## GeBiSbTe4 (Cm): solving for the biaxial strain in the (100) plane at a wanted volume per atom

Target: volume per atom of GeBiSbTe4 (Cm) equal to 31.59 Å³ within 0.07 Å³, varying biaxial strain in the (100) plane. Method rev-vdW-DF2, code VASP 6.6.1. There are no runs outside -3.6, -2.4, -1.2 and 0 %, so intermediate settings cannot be checked.

First run, at 0 %: 32.48 Å³. The last value is too high, and stretching a crystal usually gives it more volume. The next setting is therefore −1.2 %, with a result of 32.04 Å³. The last two runs, joined by a straight line, reach the target at roughly −2.4 %. At −2.4 %, the nearest possible setting, the result is 31.59 Å³. That is within the tolerance of the target, so the search stops here after three runs.